### Screening crystals that contain hafnium for a given mean nearest-neighbour distance

Question: which of 9 crystals that contain hafnium has a mean nearest-neighbour distance of 2.436 Å, within 0.030 Å? The mean nearest-neighbour distance is calculated with r2SCAN in VASP 6.6.1, one candidate at a time.

Candidates and their known mean atomic mass:

```
candidate	structure	mean atomic mass (u)
HfSnSO3	Cm	63
Hf3Co2Si3	Cmcm	92
ZrHf6C7	R-3m	89
ZrHfO4	P-4m2	56
ZrHfSi2O8	Cm	38
HfW	Cmmm	181
LiHfAlPd	F-43m	80
HfTa2C3	I4/mmm	96
BaSrHf2O6	I-42m	68
```

Earlier results for crystals that contain hafnium show that a higher mean atomic mass mostly goes with a larger mean nearest-neighbour distance. This guides the choice.

The first candidate is ZrHfO4. Its mean nearest-neighbour distance is 2.065 Å. This is too low. The next candidate is Hf3Co2Si3, whose mean atomic mass is higher, at 92 u. It gives 2.431 Å. With 2.431 Å, Hf3Co2Si3 is close enough to 2.436 Å. The search ends after two runs.